The search covers 13 germanium vacancies for a defect formation energy of 9.6 eV, within 0.4 eV. Each candidate is run separately with SevenNet-0 in SevenNet. Earlier calculations already provide the outward shifts of the neighbours of the candidates, shown here:

| candidate | crystal structure | defect | mean outward shift of neighbours (Å) |
|---|---|---|---|
| Si4Ge7Sn | P3m1 | Ge vacancy (site 2 of 7), cell of 35 atoms | −0.396 |
| GeO2 | Pbcn | Ge vacancy, cell of 23 atoms | 0.069 |
| MgZnGe2O6 | R3 | Ge vacancy (site 1 of 2), cell of 39 atoms | 0.246 |
| MoSiGe | I4mm | Ge vacancy, cell of 26 atoms | −0.025 |
| Si7Ge | R3m | Ge vacancy, cell of 31 atoms | −0.243 |
| Si7Ge3 | Imm2 | Ge vacancy (site 1 of 2), cell of 29 atoms | −0.282 |
| Si5Ge6Sn | P3m1 | Ge vacancy (site 1 of 6), cell of 35 atoms | −0.651 |
| Ti2Pt2SiGe | R3m | Ge vacancy, cell of 23 atoms | −0.013 |
| Si11Ge | P3m1 | Ge vacancy, cell of 47 atoms | −0.244 |
| Si3Ge2 | R3m | Ge vacancy (site 3 of 4), cell of 29 atoms | −0.266 |
| SiGe3Sn2 | P3m1 | Ge vacancy (next to 1 Ge and 3 Si), cell of 23 atoms | −0.591 |
| SiGe5Sn2 | P3m1 | Ge vacancy (site 5 of 5), −2.4% biaxial strain in the (0001) plane, cell of 31 atoms | −0.545 |
| ZnGeO3 | R-3 | Ge vacancy, cell of 39 atoms | 0.229 |

The choice is guided by earlier results for germanium vacancies: a larger outward shift of the neighbours has mostly come with a higher defect formation energy.

First up is the Ge vacancy in Si3Ge2, at 2.3 eV. Since the result falls short of the target, the next candidate is chosen with a larger outward shift of the neighbours. This is the Ge vacancy in MgZnGe2O6, with an outward shift of the neighbours of 0.246 Å, and its calculation yields 9.8 eV. This crystal fits the target, so the search stops here.